Worked example: searching films with (001) faces for a target electron affinity

Let us find, among 11 films with (001) faces, one whose electron affinity is 1.9 eV within 0.2 eV. We calculate the candidates one by one with PBE in GPAW.

The table below lists the band gap of each candidate, known from earlier calculations.

```
candidate,crystal structure,film,band gap (eV)
YN(001),rock salt,9.8 Å,0.30
KClO4(001),Pnma,3.7 Å,5.45
KSbS2(001),C2/c,14.8 Å,1.45
SiO2(001),rutile,4.0 Å,1.87
ZrO2(001),I4_1/amd,8.1 Å,3.26
SnF2(001),P4_12_12,8.5 Å,3.92
BiSeCl(001),Pnma,7.8 Å,1.78
HfNF(001),P-1,15.9 Å,1.97
SnO2(001),Pa-3,10.3 Å,0.55
SiSn(001),Pmma,"12.2 Å, H-capped",0.30
Si2Sn3O10(001),–,"8 Å, Si at the surface",0.44
```

Among films with (001) faces, a larger band gap has mostly gone with a smaller electron affinity in earlier results, which tells us where to look.

Our first calculation is for Si2Sn3O10(001), and it gives an electron affinity of 7.3 eV.

That's above the target. Next is KClO4(001), whose band gap is larger at 5.45 eV, and it gives 1.8 eV.

This crystal fits the target, and the search is done.